We sought, among 12 crystals with the Heusler structure, a crystal with a mean nearest-neighbour distance of 2.615 Å to within 0.007 Å. Candidates were calculated one after another with EAM using LAMMPS. For all candidates, the mean atomic mass is known in advance, as listed below.

| candidate | mean atomic mass (u) |
|---|---|
| Al2NiPt | 77 |
| CoAg2Pb | 120 |
| TaAlCo2 | 81 |
| CuAgAu2 | 141 |
| TiTaCu2 | 89 |
| CuAgPd2 | 96 |
| AlCu2Au | 88 |
| FeCoPd2 | 82 |
| Ta2CoMo | 129 |
| CoW2Mo | 131 |
| CuAgPt2 | 140 |
| AlFeCo2 | 50 |

Earlier results for crystals with the Heusler structure show that those with a higher mean atomic mass mostly have a larger mean nearest-neighbour distance. This trend was used to guide the choice among the candidates.

We began with CoAg2Pb, for which the mean nearest-neighbour distance is 2.901 Å. The value lies above the target. The next candidate, AlFeCo2, has a lower mean atomic mass of 50 u and gives 2.509 Å. Linear estimation from the two most recent results points to a mean atomic mass of about 69 u. Among the remaining crystals, Al2NiPt, with 77 u, is closest and gave 2.615 Å. As this value matches the target within the tolerance, the search ends with this crystal, after three runs in total.